At which biaxial strain in the (100) plane does the volume per atom of CeAu4Si2 (Cmmm) come to 18.85 Å³, within 0.03 Å³? We settle this by calculations with SevenNet-l3i5 in SevenNet. Calculations are available only at the following settings: -3, -1.5, 0, +1.5 and +3 %.

The first run, at 0 %, gives 18.98 Å³. With the result too high, we can rely on a simple physical fact: stretching a crystal usually gives it more volume. The setting that this suggests next is -3 %, and it gives 18.70 Å³.

A linear estimate from the last two points puts the target near -1.4 %, so we run at -1.5 %, the closest setting, and obtain 18.85 Å³. The result lies within the tolerance of the target value, so no further runs are needed.

It is useful to see these runs side by side, so the table below repeats each of them in the order in which it was made.

| strain (%) | volume per atom (Å³) |
|---|---|
| 0 | 18.98 |
| -3 | 18.70 |
| -1.5 | 18.85 |